The aim was to find the share of As replaced by P at which the volume per atom of ThAsTe (P4/nmm) reached 26.64 Å³, within 0.05 Å³. Each run was an r2SCAN+SOC calculation in the unnamed plane-wave code. The calculations could be set up only at the following settings: 0, 25, 50, 75 and 100 %.

The search began at 75 %, which gave 26.89 Å³.

The value was above the target. With only one run the direction was unknown, so a second run followed at 100 %, giving 26.62 Å³. Since this lay within the tolerance, the search was complete.